At what strain along [001] under uniaxial stress does Ni3Au2Sn2 (C2/m) reach a uniaxial stress of −1.603 GPa, within 0.100 GPa? I addressed this with a series of PET-OMat-S calculations in UPET 0.3.1. Calculations can be carried out only at the following settings: -1.5, -0.75, +0.75 and +1.5 %.

I began at +0.75 % and obtained 0.663 GPa. The value obtained so far was too high. Since more stretching needs more tensile stress, I chose −0.75 % as the next setting, which gave −0.760 GPa. A linear estimate from the last two runs places the target near −1.64 %. I therefore ran at −1.5 %, the closest setting available, and obtained −1.647 GPa. This lies within the tolerance around the target of −1.603 GPa, so I ended the search after three runs.